Which pressure brings the density of Sr2CrN3 (P-1) to 5.009 g/cm³, within 0.030 g/cm³? r2SCAN calculations in VASP are made at several settings to find out. The available settings are limited to 0, 3, 6 and 12 GPa.

Starting at 3 GPa gives a value of 4.900 g/cm³. It is known that pressure raises the density. The value so far being too low, 12 GPa was chosen next and gave 5.259 g/cm³. A straight line through the last two runs reaches the target at about 5.7 GPa. The nearest available setting, 6 GPa, gives 5.029 g/cm³. The value is close enough to the target, so no further run is needed. The search took three runs.